Out of 9 crystals that contain phosphorus, we want the one with a minimum optical phonon frequency of 31.34 cm⁻¹ within 3.00 cm⁻¹. The minimum optical phonon frequency comes from PET-OMat-S calculations in UPET, done candidate by candidate. Before starting, it helps to have the bulk modulus of each candidate at hand. These values come from earlier calculations:

\begin{tabular}{lrr}
\hline
candidate & structure & bulk modulus (GPa) \\
\hline
Al3Ga3As4P2 & Cm & 67.8 \\
YInP2 & R-3m & 77.1 \\
Zr4Co4Sb3P & P-43m & 127.0 \\
AlFe6PN2 & I-42m & 162.5 \\
GaIn2P3 & P3m1 & 62.2 \\
Na3P & P6\_3/mmc & 23.9 \\
In8SbAs2P5 & R3m & 51.0 \\
Fe2Ni2AsP & R-3m & 171.7 \\
Cs6AsP & P-6m2 & 8.8 \\
\hline
\end{tabular}

Earlier results tell us that for crystals that contain phosphorus, the minimum optical phonon frequency is mostly higher when the bulk modulus is higher. That guides the choice here. For Zr4Co4Sb3P, the first candidate, the minimum optical phonon frequency is 97.44 cm⁻¹. The result is above the target. We move to a lower bulk modulus and pick Na3P (23.9 GPa), which gives 84.09 cm⁻¹. To bring the value down we choose a lower bulk modulus: Cs6AsP has 8.8 GPa and gives 31.82 cm⁻¹. The result lies within the tolerance, so this crystal is the one we wanted.